The task is to find, among 10 crystals of space group I-4m2 that contain tellurium, a crystal whose formation energy is −0.485 eV/atom to within 0.020 eV/atom. I run PBEsol calculations in VASP 6.6.1 for one candidate after another.

The mean atomic mass of each candidate is already known and is listed below.

| candidate | mean atomic mass (u) |
|---|---|
| ZnPb2Te3 | 143.76 |
| InGeSbTe4 | 117.09 |
| Zn8Te4SeS3 | 75.54 |
| Zn2HgTe3 | 119.02 |
| MgCd4Te5 | 111.19 |
| Cd2HgTe3 | 134.70 |
| MgZn4Te5 | 92.38 |
| PbBiSbTe4 | 149.76 |
| Zn4CdTe5 | 101.19 |
| MgHg4Te5 | 146.47 |

I choose the next candidate using a trend from earlier results: in crystals of space group I-4m2 that contain tellurium, a higher mean atomic mass mostly comes with a higher formation energy.

1. The first candidate is MgHg4Te5. Its formation energy comes out as −0.273 eV/atom.
2. The result lies above the target. Next I take InGeSbTe4, with a lower mean atomic mass of 117.09 u, and obtain −0.058 eV/atom.
3. The rule of thumb fails for InGeSbTe4: its result lies further from the target. So the mean atomic mass is only part of the picture, and I keep searching. Since the value is too high, I choose a crystal with a lower mean atomic mass, namely Zn8Te4SeS3 at 75.54 u. Its result is −0.534 eV/atom.
4. That is too low, so I turn to a crystal with a higher mean atomic mass: MgZn4Te5, whose mean atomic mass is 92.38 u. It gives −0.475 eV/atom.

This crystal meets the requirement, so no further candidates need to be checked.